Calculations with rev-vdW-DF2 in CP2K 2026.2 are used, one candidate at a time, to find which of 9 crystals that contain cadmium reaches a band gap of 2.26 eV, allowing 0.03 eV.

The table below lists the mean nearest-neighbour distance for each candidate, taken from earlier calculations.

```
candidate           mean nearest-neighbour distance (Å)
Cd2SeS (P-4m2)                                   2.6008
Cd2Sn2Te3Se (Pmm2)                               3.0247
TaCdSe2 (P-6m2)                                  2.7001
Cd2SeS (Amm2)                                    2.6991
ZnCdSe2 (P-4m2)                                  2.5423
CdPt3 (Cu3Au type)                               2.8479
Cd2HgS3 (Cmc2_1)                                 2.5665
Zn3CdTe4 (P-43m)                                 2.7105
CdCN2 (R-3m)                                     1.5295
```

Earlier results for crystals that contain cadmium show that those with a larger mean nearest-neighbour distance mostly have a smaller band gap, and this guides the choice of candidates. The search opens with Cd2HgS3, for which the result is 0.44 eV. Since the result lies below the target, the next candidate should have a smaller mean nearest-neighbour distance. The crystal CdCN2, with 1.5295 Å, gives 2.25 eV. With this the result falls inside the tolerance, which identifies the crystal that was looked for.